For BaHfZn2 (P4/mmm), we look for the strain along [110] under uniaxial stress at which the transverse strain comes to -0.180 %, allowing a deviation of 0.030 %. Each run uses PBEsol in the unnamed code. Calculations are available only at the following settings: -2, -1, +1 and +2 %.

The first run, at -1 %, gives 0.177 %.

Physics tells us that a crystal that is stretched in one direction usually shrinks across it. With the current value too high, the search moves to +2 %, which gives -0.324 %.

Fitting a straight line to the last two results puts the target at roughly +1.1 %. Running at +1 %, the nearest setting, gives -0.170 %.

This is within the tolerance, so the search ends.